# Screening films that contain yttrium for a target ionisation energy

Target: an ionisation energy of 6.5 eV, within 0.2 eV, among 15 films that contain yttrium. Each candidate is calculated with r2SCAN in VASP 6.6.1, one after the other. The crystal structures were relaxed beforehand with a different method, PBE.

For each candidate, the band gap is already known from earlier calculations:

```
candidate         crystal structure                    film  band gap (eV)
La4Y2O9(001)                   C2/m                   8.8 Å           3.98
Y2Te2O(11-20)                 P-6m2                   8.0 Å           1.20
YIrC2(110)                     Amm2                   8.5 Å           0.35
LaYO3(11-20)                   P3m1                   9.5 Å           3.29
YCrO3(100)                     Pnma                   5.6 Å           1.33
YTaO4(010)                     P2/c                   5.5 Å           5.17
YIn2N3(010)                    Immm                   9.7 Å           0.68
YAl2InN4(11-20)                P3m1                   8.5 Å           1.65
YAlN2(11-20)                    R3m                   6.8 Å           1.77
Y2O3(0001)                    P-3m1                  17.7 Å           4.80
YClO(100)                    P4/nmm                   9.8 Å           4.88
Y3Sc2InN6(010)                    –   7 Å, Y at the surface           1.18
YAl2N3(10-10)                 P-3m1                  13.4 Å           0.55
La2YSc2InN6(010)                  –  7 Å, La at the surface           0.62
YSc5N6(100)                    C2/m                  13.8 Å           0.36
```

In films that contain yttrium, the ionisation energy is mostly higher when the band gap is larger, as earlier results show. The search uses this trend to pick candidates.

1. The first run, for YIn2N3(010), yields an ionisation energy of 4.2 eV.
2. Since the value is below the target, a crystal with a larger band gap is chosen next. This is LaYO3(11-20), at 3.29 eV, and it gives 4.3 eV.
3. With the value too low, YTaO4(010) follows, with a larger band gap of 5.17 eV. It yields 8.0 eV.
4. The last two results define a straight line that meets the target at a band gap of about 4.41 eV. The nearest remaining candidate, Y2O3(0001) at 4.80 eV, yields 6.6 eV.

The value meets the target 6.5 eV within the tolerance, so this crystal is the result of the search.